**Finding a crystal with a wanted longitudinal speed of sound among crystals that contain phosphorus**

A longitudinal speed of sound of 6.83 km/s, within 0.10 km/s, is wanted from one of 14 crystals that contain phosphorus. Calculations with SevenNet-0 in SevenNet test the candidates one after another. Each candidate's volume per atom, taken from earlier calculations:

```
candidate      structure  volume per atom (Å³)
Si2P2S            Cmc2_1                 20.14
In4SbAsP2          P-42m                 29.57
CoNiAsP             P3m1                 13.05
Mg2Ge2As3P            C2                 24.72
Li2MgPbP2O8          P-3                 11.20
Al2PN               P3m1                 14.90
Mg2Ge2AsP3            C2                 23.29
AlIn2As2P          I-4m2                 26.26
GaIn3Sb2P2           R3m                 29.62
CaLi2MgP2O8          P-3                 10.74
KP2          cubic Laves                 19.14
Al2Ga4As3P3           Cm                 22.20
Al7Sb2P5             R3m                 22.89
AlGaSbP               Pm                 24.81
```

Earlier results for crystals that contain phosphorus link the two properties: a larger volume per atom usually means a lower longitudinal speed of sound. We use this to choose.

The first calculation, for CoNiAsP, gives a longitudinal speed of sound of 5.33 km/s. The result falls short of the target, so a smaller volume per atom is needed. CaLi2MgP2O8 has 10.74 Å³ and gives 6.82 km/s. So this crystal is the one. The search took two runs.